For NiSnAs2 (R3m), we want the strain along [11-20] under uniaxial stress that gives a transverse strain of -0.43 % within 0.08 %. Calculations with PET-OMAD-S in UPET 0.3.1 settle this. We can run the calculations at -2, -1, +1 and +2 %, and at no other settings.

The first run, at +2 %, gives -0.81 %. Our value is too low. It is known that a crystal that is stretched in one direction usually shrinks across it. Following that, we try +1 % and obtain -0.41 %.

The result lies within the tolerance, and the search is done after two runs. Interpolation between the runs gives about +1.05 % for exactly -0.43 %.